We have 14 films that contain germanium. We want one with an ionisation energy of 5.584 eV, give or take 0.100 eV. Each candidate is calculated separately with PBEsol in VASP 6.6.1. For each candidate, the band gap has been calculated before. These values are collected below.

| candidate | crystal structure | film | band gap (eV) |
|---|---|---|---|
| Si5Ge4C(11-20) | R3m | 3.8 Å | 0.571 |
| TiGeO4(010) | Cmmm | 6.4 Å | 1.793 |
| SiGe2Sn(110) | I-42d | 10.3 Å, H-capped | 0.853 |
| Ge2TeSe(11-20) | R3m | 8.2 Å | 0.563 |
| GeSn4Te4Se(11-20) | R3m | 6.5 Å | 0.292 |
| SiGe5C2(11-20) | P3m1 | 7.2 Å | 0.334 |
| Si2Ge(100) | C2/m | 11.7 Å, H-capped | 0.865 |
| GeO2(0001) | P3_221 | 11.4 Å | 3.515 |
| Li2GeO3(100) | Cmc2_1 | 14.4 Å | 3.710 |
| Cd3Hg2Ge5N10(11-20) | – | 8 Å, Hg at the surface | 0.329 |
| CdCu2GeSe4(100) | I-42m | 11.5 Å | 0.757 |
| Zn2GeSnAs4(100) | I-4 | 14.4 Å | 0.430 |
| Ge5Sn(100) | I-4m2 | 4.1 Å, H-capped | 1.286 |
| GeTe(001) | rock salt | 6.4 Å | 0.406 |

Here is a useful pattern from earlier results. Among films that contain germanium, the ionisation energy is mostly higher when the band gap is larger. This guides the search.

First we calculate TiGeO4(010). The result is 7.892 eV. The target is lower than this. We move to a crystal with a smaller band gap. That is GeSn4Te4Se(11-20), at 0.292 eV. The result is 4.503 eV. A straight line through the last two results puts the target at a band gap of about 0.771 eV. Of the remaining candidates, CdCu2GeSe4(100) comes nearest (0.757 eV), and it gives 5.634 eV. This is the crystal we were looking for. The search stops here.